Screening crystals that contain aluminium by Debye temperature

Among 14 crystals that contain aluminium, the one with a Debye temperature of 254.50 K, within 10.00 K, is sought. The Debye temperature is calculated for one candidate at a time, with PET-OMAD-S in UPET. The mean atomic mass is already known for each candidate. It is listed below.

\begin{tabular}{lrr}
\hline
candidate & structure & mean atomic mass (u) \\
\hline
BaSrAl8 & C2/m & 44 \\
Al3CoNiRu & P4mm & 50 \\
Al2AsP & P2\_1/m & 40 \\
Al3InAs4 & P-43m & 62 \\
Li4Al4Si3Ge & P-43m & 24 \\
AlNi & Pmmn & 43 \\
AlIn4As4P & Cm & 82 \\
Ta2AlCu & Pmmm & 113 \\
Al6GaBP8 & P-42m & 31 \\
Sc2AlGa & P4/mmm & 47 \\
Al2SbP & R3m & 52 \\
YSc2AlN4 & C2/m & 33 \\
Zr4AlInN2 & P-6m2 & 67 \\
AlRh & NiAs type & 65 \\
\hline
\end{tabular}

The choice is guided by earlier results for crystals that contain aluminium. In these, a higher mean atomic mass mostly went with a lower Debye temperature.

The first choice is Al6GaBP8, with a result of 533.82 K. The value is too high. The next candidate, AlIn4As4P, has a higher mean atomic mass (82 u). For it, 256.05 K is obtained. With this crystal, the search is complete after two runs.